### Target in-plane stress of BAs (wurtzite): search over biaxial strain in the (0001) plane

Sought: the biaxial strain in the (0001) plane at which BAs (wurtzite) has an in-plane stress of -9.9 GPa, within 0.9 GPa. Calculated with PBE in CP2K. Calculations can be run at -2.4, -1.2, +1.2 and +2.4 % only.

First run at -1.2 %: -4.5 GPa. The value so far is too high. Since more stretching needs more tensile stress, the next run uses -2.4 %, which gives -9.6 GPa. The result is within the tolerance, and the search stops.